**Searching among crystals of space group I-4 for a given band gap**

With PBEsol in GPAW, the band gap of 12 crystals of space group I-4 is calculated in turn to find one within 0.060 eV of 0.347 eV.

The mean atomic mass of each candidate is already known:

| candidate | mean atomic mass (u) |
|---|---|
| LiIn2AuSe4 | 93.7 |
| NaAl2AgSe4 | 62.6 |
| MgAg2SnTe4 | 108.6 |
| In2HgSe4 | 106.6 |
| GaAg2BS4 | 53.1 |
| In2HgS4 | 79.8 |
| AlNO4 | 17.5 |
| In2HgTe4 | 134.4 |
| Cd2SiSnP4 | 61.9 |
| AlGaIn2As4 | 78.3 |
| Ga4SiGeSe2 | 67.2 |
| CdHgSnTe4 | 134.6 |

Among crystals of space group I-4, a higher mean atomic mass mostly goes with lower values of band gap, according to earlier results. The search uses this.

First comes In2HgS4, which gives 1.069 eV.

The value is too high, so LiIn2AuSe4 is tried next for its higher mean atomic mass of 93.7 u. It gives 0.307 eV.

This crystal is the one looked for, found after two runs.